### Matching a desired minimum direct gap within a set of crystals that contain nitrogen

Among 16 crystals that contain nitrogen, I looked for one with a minimum direct gap of 4.94 eV within 0.10 eV, calculating the minimum direct gap with HSE06@PBE in GPAW for one candidate at a time. Before these calculations, I had relaxed all structures with r2SCAN.

I list below the mean atomic mass of each candidate, which is known in advance.

```
candidate,structure,mean atomic mass (u)
Ga5InN6,P3m1,46
Ba2NCl,R-3m,81
Zr3Ge3N8,R3,43
LiH2N,I-4,6
Zr3Si6Ge3N16,P1,32
Ga3InN4,P3m1,48
Si6Ge3Sn3N16,P1,35
CaMgHN,I-4m2,20
AlInB2N4,Pm,27
YGaN2,P-4m2,47
SrGe6N8,Imm2,42
Ba2SrSi6N2O12,P3,33
GaAlN2,Pca2_1,31
AlGa3B2N6,Cm,28
LuZrNO2,Pmma,62
Al3In2BN6,Cm,34
```

Earlier results for crystals that contain nitrogen show that those with a higher mean atomic mass mostly have a smaller minimum direct gap. I used this trend to guide the choice of candidates.

I started the search with Zr3Ge3N8, whose minimum direct gap came out as 3.48 eV.

The value falls short of the target. I therefore chose a candidate with a lower mean atomic mass, namely AlInB2N4 (27 u), and obtained 2.17 eV.

For AlInB2N4 the value moved away from the target rather than toward it. The mean atomic mass therefore does not account for everything, but I kept using it as a guide. Since the result is below the target, the next candidate was LiH2N, with a lower mean atomic mass of 6 u. This gave 4.99 eV.

This crystal is therefore the one I was looking for.